## Screening crystals that contain zinc for a target minimum direct gap

The search looks among 10 crystals that contain zinc for one with a minimum direct gap of 3.200 eV, to within 0.100 eV. Candidates are calculated one after the other with PBE in SIESTA 5.4.2. For each candidate, the volume per atom is already known from earlier calculations:

```
candidate,volume per atom (Å³)
Mg3Zn5O8 (P3m1),12.35
Mg3ZnO4 (Pmmm),9.89
ZnSe (zinc blende),24.31
MgZnO2 (Pmm2),12.40
ZnSi2SnO7 (C2),11.75
ZnCd2Se2S (I-4m2),26.70
ZnHgSeS (P3m1),24.93
CdZnS2 (Pmc2_1),22.75
ZrZn2GeO6 (R3),11.06
Zn3HgSe4 (P3m1),24.97
```

Among crystals that contain zinc, a larger volume per atom has mostly gone with a smaller minimum direct gap in earlier results, and the search uses this as a guide. First, ZnHgSeS is calculated. Its minimum direct gap is 0.522 eV. The value falls short of the target. Next is Mg3ZnO4, which has a smaller volume per atom (9.89 Å³), and it gives 3.227 eV. This is the crystal the search was looking for, found after two runs.